Locating a crystal of a given bulk modulus among crystals that contain silicon

The target is a bulk modulus of 191.24 GPa, within 5.00 GPa, among 15 crystals that contain silicon. We evaluate the candidates singly with GFN1-xTB in tblite. Earlier calculations give the mean nearest-neighbour distance of each candidate, as the table lists.

```
candidate,structure,mean nearest-neighbour distance (Å)
HfSi4C5,Cm,1.944
HfSi5N8,I-4,1.776
Si3Sn5,R3m,2.605
Si3Ge4Sn2C,R3m,2.395
Co6NiPtSi8,R3,2.371
SiGe9Sn2,Cm,2.494
Si4GeSnC2,P3m1,2.092
Si8GeSn2Pb,Cm,2.457
Si5SnC2,Amm2,2.099
HfSi3C4,P3m1,1.955
SiGeSn2,Imm2,2.501
Si5Ge2Pb,R3m,2.459
Si6Ge7Sn,R3,2.466
HfSi4GeN8,F-43m,1.933
TaSi4C5,R3m,1.941
```

Among crystals that contain silicon, a larger mean nearest-neighbour distance mostly goes with a lower bulk modulus, according to earlier results. The search uses this to pick the next candidate. The search starts with Si6Ge7Sn and yields 76.25 GPa. Since the value lies below the target, we choose a smaller mean nearest-neighbour distance and calculate HfSi4GeN8 (1.933 Å), which gives 193.36 GPa. This crystal is the one the search looks for, so it ends here.